## Biaxial strain in its plane required for a target minimum direct gap in W2Mo2SeS7 (single layer)

Calculations with PBE in VASP are used to find the biaxial strain in its plane at which W2Mo2SeS7 (single layer) has a minimum direct gap of 1.61 eV, within 0.01 eV. The available settings are limited to 0, +0.5, +1 and +2 %.

A value of 1.66 eV results from the initial run at 0 %. The first run was made at one end of the available settings, and its value was too high. Only settings on one side remain, so +1 % was run next. It gave 1.56 eV. A linear estimate from the last two runs places the target at about +0.50 %. The run is made at +0.5 %, the nearest available setting, and gives 1.61 eV. The tolerance is met, and the search is concluded after three runs.